The question was at which biaxial strain in the (001) plane the volume per atom of IrWO5 (Amm2) reached 13.69 Å³, within 0.03 Å³. We answered it with MACE-MPA-0 calculations in MACE 0.3.16. The available settings were -0.8, 0, +0.8 and +1.6 %. No others could be used.

A first run at −0.8 % came out at 13.52 Å³. Stretching a crystal usually gives it more volume. The value so far was too low, so this fixed the side to search. We ran +0.8 % and obtained 13.85 Å³.

We drew a straight line through the last two results. It hit the target near +0.02 %. We ran the closest setting, 0 %, and got 13.68 Å³. That fell within the tolerance. No further run was needed.

The table shows each run in turn, from the first to the last.

| strain (%) | volume per atom (Å³) |
|---|---|
| −0.8 | 13.52 |
| 0.8 | 13.85 |
| 0 | 13.68 |